Among 11 crystals of space group R-3m, we look for a maximum zone-centre phonon frequency without LO shift of 211 cm⁻¹, allowing a tolerance of 9 cm⁻¹. The maximum zone-centre phonon frequency without LO shift is computed with r2SCAN+rVV10 in the unnamed plane-wave code, one candidate at a time.

Values of the volume per atom are already available for all candidates from earlier calculations and are summarized in the following table.

```json
[
  {"candidate": "HgPbI4", "volume per atom (Å³)": 39.080},
  {"candidate": "GaS", "volume per atom (Å³)": 21.615},
  {"candidate": "Pb2SeS", "volume per atom (Å³)": 27.550},
  {"candidate": "PbAs2Te2O2", "volume per atom (Å³)": 21.103},
  {"candidate": "AgAu3O2", "volume per atom (Å³)": 17.444},
  {"candidate": "SnSb2Te4", "volume per atom (Å³)": 32.607},
  {"candidate": "PbAs2Te2S2", "volume per atom (Å³)": 25.811},
  {"candidate": "PbI2", "volume per atom (Å³)": 42.589},
  {"candidate": "Ge2SeS", "volume per atom (Å³)": 20.591},
  {"candidate": "Sc2PbTe4", "volume per atom (Å³)": 31.321},
  {"candidate": "GeBi2Te4", "volume per atom (Å³)": 32.502}
]
```

Among crystals of space group R-3m, a larger volume per atom has mostly gone together with a lower maximum zone-centre phonon frequency without LO shift in earlier results, and the choice of candidates is guided by this.

For GaS, the first candidate, the maximum zone-centre phonon frequency without LO shift comes out as 366 cm⁻¹. Because this is too high, the search moves to GeBi2Te4, a crystal with a larger volume per atom of 32.502 Å³. Its result is 154 cm⁻¹. The last two results define a straight line that reaches the target at a volume per atom of about 29.575 Å³. The nearest candidate still available is Sc2PbTe4, with 31.321 Å³, and its result is 240 cm⁻¹. For the wanted crystal, the guiding rule and the computed results point to a volume per atom in the range from 31.321 Å³ to 32.502 Å³. None of the candidates not yet tried lies within that range, and so the search stops after the three runs. The nearest value we obtained was 240 cm⁻¹, for Sc2PbTe4.